This section determines which share of Ni replaced by Pt brings the volume per atom of TiNiSi (half-Heusler) to 15.777 Å³ within 0.100 Å³, using PBE in VASP 6.6.1. Calculations are available only at 0, 25, 50, 75 and 100 %.

The search starts at 25 %, where the result is 15.136 Å³. This is too low, and a single run does not show which direction raises it, so a second run is made at 0 %. It gives 14.439 Å³. A linear estimate from the last two runs places the target near 48 %. The closest setting that can be used is 50 %, and it yields 15.790 Å³. This meets the target 15.777 Å³ within the tolerance, and no further run is needed.